**Search over biaxial strain in its plane for a target ionisation energy in BiSbTeSe2 (single layer)**

At which biaxial strain in its plane does the ionisation energy of BiSbTeSe2 (single layer) come to 5.958 eV, within 0.010 eV? SCAN calculations in GPAW were used to find out. The geometries used were taken from prior relaxations with r2SCAN. The available runs covered -2, -1, 0, +1 and +2 %, and nothing in between or beyond.

Run one was done at 0 % and gave 5.833 eV. Too low. A further run at −2 % was made to establish the direction and returned 5.679 eV. The last two runs, joined by a straight line, indicated about +1.6 %. At +2 %, the closest available, the result was 5.962 eV. This satisfied the target value, 5.958 eV, within the tolerance. The search was stopped after three runs.